Target: a band gap of 2.04 eV for ZrTi2Pb3O9 (Cmm2), within 0.01 eV. Calculations with PBE in CP2K search over pressure. The search is limited to runs at 0, 2.5, 5 and 7.5 GPa.

The first run, at 0 GPa, gives 2.14 eV.
The first run used the extreme setting and gave a value that is too high, so only settings on one side remain. The next is 5 GPa, which gives 2.06 eV.
Going further in the same direction, to 7.5 GPa, gives 2.04 eV.
This is within tolerance of the target, 2.04 eV, and the search ends after three runs.